This search goes through 11 crystals that contain silicon, calculating one minimum direct gap at a time with PBEsol in GPAW, until one comes within 0.20 eV of 4.70 eV. The structures used here come from an earlier relaxation with r2SCAN, not with the method of the present calculations.

Before the search begins, the mean atomic mass is known for every candidate. The table lists these values.

| candidate | structure | mean atomic mass (u) |
|---|---|---|
| Si5Sn | I-4m2 | 43.19 |
| ZnCu2SiS4 | Pmn2_1 | 43.60 |
| TiFe2Si | Heusler | 46.91 |
| SnSiO4 | P-6m2 | 35.13 |
| AlSiP3 | Pnma | 29.60 |
| ScNbSi2O8 | I-4m2 | 26.84 |
| Mg2SiO4 | Pnma | 20.10 |
| SiO2 | I-42d | 20.03 |
| SiC | P-6m2 | 20.05 |
| TiSi2O6 | C2 | 22.23 |
| W2SiGeO8 | Imm2 | 49.70 |

For crystals that contain silicon, a higher mean atomic mass has mostly gone together with a smaller minimum direct gap in earlier results, and this helps us decide which candidate to try.

The first candidate is Si5Sn, with a minimum direct gap of 0.28 eV. The value falls short of the target, so we go to a lower mean atomic mass. For SiO2 (mean atomic mass 20.03 u), the result is 6.75 eV. The linear estimate from the last two results is a mean atomic mass of about 27.37 u. The closest remaining candidate is ScNbSi2O8, with 26.84 u, and it yields 3.05 eV. From a linear estimate, a mean atomic mass of about 23.80 u should hit the target. Of the remaining crystals, TiSi2O6 is closest at 22.23 u, and its result is 4.21 eV. Drawing a straight line through the previous two points, the target should be near a mean atomic mass of 20.28 u. The nearest remaining candidate is Mg2SiO4, at 20.10 u, which gives 4.75 eV. This result meets the tolerance, so this crystal is the one we wanted.